The question is which pressure gives HfSn2S6 (C2/m) a density of 5.235 g/cm³, within a tolerance of 0.030 g/cm³. Each step is a calculation with rev-vdW-DF2, carried out in CP2K 2026.2. Because runs can only be performed at 0, 1.5, 3, 4.5 and 6 GPa, the question comes down to choosing among these settings.

Starting at 0 GPa, the calculation returns 4.875 g/cm³. It is known that pressure raises the density. Since the value found so far is too low, the search shifts accordingly to 1.5 GPa, where the result is 5.080 g/cm³.

On a linear estimate, the target lies at about 2.6 GPa. The nearest setting that can be used is 3 GPa, and it gives 5.238 g/cm³. With that, the target of 5.235 g/cm³ is met within the tolerance, and three runs turned out to be enough.